The aim is a density of 13.17 g/cm³ (tolerance 0.01 g/cm³) for MnFeNiPt (Cmmm), to be reached by adjusting the pressure. All runs are carried out with VASP at the LDA level. The available settings are restricted to 0, 1.5, 3 and 4.5 GPa.

The initial run is carried out at 0 GPa and gives 13.09 g/cm³. So far the value is too low. It is known that pressure raises the density, and the search is therefore moved to 3 GPa, where 13.25 g/cm³ results.

A straight line through the last two runs reaches the target at about 1.5 GPa. The nearest available setting, 1.5 GPa, gives 13.17 g/cm³. With this result inside the tolerance, the search is complete after three runs.